The task is to find which of 14 crystals of three elements has a maximum zone-centre phonon frequency without LO shift of 280 cm⁻¹, within 20 cm⁻¹. The maximum zone-centre phonon frequency without LO shift is calculated for one candidate at a time with SevenNet-l3i5 in SevenNet.

The following table gives the mean nearest-neighbour distance for each candidate, as obtained in earlier calculations.

<table>
<tr><th>candidate</th><th>mean nearest-neighbour distance (Å)</th></tr>
<tr><td>B3AsP2 (Cmc2_1)</td><td>1.981</td></tr>
<tr><td>Zr3GeO8 (Pmmm)</td><td>2.155</td></tr>
<tr><td>Ta2Co9W (P-3m1)</td><td>2.531</td></tr>
<tr><td>TiNbCo4 (F-43m)</td><td>2.495</td></tr>
<tr><td>AlInS3 (R32)</td><td>2.477</td></tr>
<tr><td>CoPtSi2 (Pmn2_1)</td><td>2.334</td></tr>
<tr><td>Nb2CuPt (P4/mmm)</td><td>2.641</td></tr>
<tr><td>CuBiO3 (R-3c)</td><td>1.944</td></tr>
<tr><td>Ni3PtGe4 (Pm)</td><td>2.397</td></tr>
<tr><td>CoNi2Mo (F-43m)</td><td>2.498</td></tr>
<tr><td>HfWO5 (Pmn2_1)</td><td>1.918</td></tr>
<tr><td>Ni2AuSn (P-6m2)</td><td>2.525</td></tr>
<tr><td>MnCo2Si (Heusler)</td><td>2.439</td></tr>
<tr><td>YScN2 (P4/mmm)</td><td>2.365</td></tr>
</table>

For crystals of three elements, earlier results suggest that the maximum zone-centre phonon frequency without LO shift is mostly lower when the mean nearest-neighbour distance is larger. The choice of candidates follows this trend.

For the first candidate, Nb2CuPt, the calculation gives 238 cm⁻¹. Since the value is too low, we pick Ta2Co9W, whose mean nearest-neighbour distance is smaller at 2.531 Å. The calculation gives 274 cm⁻¹. Its result is within the tolerance, so the search stops here with this crystal as the answer.